From a set of 12 crystals that contain aluminium, a crystal with a formation energy of −0.75 eV/atom is sought, with a tolerance of 0.09 eV/atom. The formation energy is computed for one candidate at a time using PBE+U in VASP.

The table below lists the previously calculated volume per atom for each of the candidates.

| candidate | volume per atom (Å³) |
|---|---|
| Li4Mn3AlO8 (C2) | 9.24 |
| Eu10AlGa3Ru6 (R3) | 25.40 |
| GdAl8Ga2Fe2 (Cmcm) | 15.74 |
| EuAl4Ni (P2_1/m) | 18.19 |
| MnAlFeO4 (Pnma) | 11.22 |
| Ba2AlCoO5 (Imma) | 14.04 |
| VAlAg2O4 (Imma) | 11.29 |
| Li2Mn3AlO8 (P2/c) | 10.09 |
| Gd6Al16Os7 (Fm-3m) | 17.68 |
| EuAl3Pd2 (P6/mmm) | 18.86 |
| NaMnAlO4 (P6_222) | 15.59 |
| LiMnAlO4 (Pnma) | 9.60 |

Previous calculations on crystals that contain aluminium show a tendency for the formation energy to be higher when the volume per atom is larger. This tendency informs the choice of the next candidate.

1. The first candidate is Eu10AlGa3Ru6, whose formation energy comes out as −0.03 eV/atom.
2. As the result is too high, a candidate with a smaller volume per atom is taken next. For EuAl3Pd2 (18.86 Å³), the calculation gives −0.73 eV/atom.

EuAl3Pd2 meets the target with −0.73 eV/atom, after two runs.